The question is at which biaxial strain in the (001) plane the in-plane stress of TaFeSb (half-Heusler) reaches -1.7 GPa, within 0.4 GPa. I answered it with PBEsol calculations in VASP 6.6.1. We can only run the calculations at -1, -0.5, +0.5 and +1 %.

I started at +0.5 %, which gives 2.0 GPa. The value so far is too high. Since more stretching needs more tensile stress, the next run was -1 %, which gave -4.2 GPa. From a straight line through the last two points, the target falls at about -0.40 %. At -0.5 %, the nearest setting, the result is -2.0 GPa. The result is within the tolerance. The search is finished after three runs.